Of 11 crystals that contain sulfur, the one whose density equals 4.333 g/cm³ to within 0.100 g/cm³ is to be identified. Calculations are done singly, with vdW-DF-cx using VASP 6.6.1.

The mean atomic mass of each candidate, known beforehand, is given in the table below.

\begin{tabular}{lr}
\hline
candidate & mean atomic mass (u) \\
\hline
MoTeS (R3m) & 85.2 \\
Cd2SeS (R-3m) & 84.0 \\
WS2 (R3m) & 82.7 \\
Mg2SeS (R-3m) & 39.9 \\
GaInS2 (P6\_3mc) & 62.2 \\
SiS2 (CdI2 type) & 30.7 \\
Na4Se5S (Cm) & 51.9 \\
MoSeS (P-6m2) & 69.0 \\
SnTeS (P3m1) & 92.8 \\
TiSeS (P3m1) & 53.0 \\
Zn2TeS (R3m) & 72.6 \\
\hline
\end{tabular}

Earlier results for crystals that contain sulfur show that those with a higher mean atomic mass mostly have a higher density. This trend guides the choice of candidates here.

The search began with Na4Se5S. Its density came out as 3.610 g/cm³. The value lies below the target. The next calculation was for GaInS2, which has a higher mean atomic mass (62.2 u), and the result was 4.353 g/cm³. The result matches the target of 4.333 g/cm³, so this is the crystal that was looked for. The search took two runs.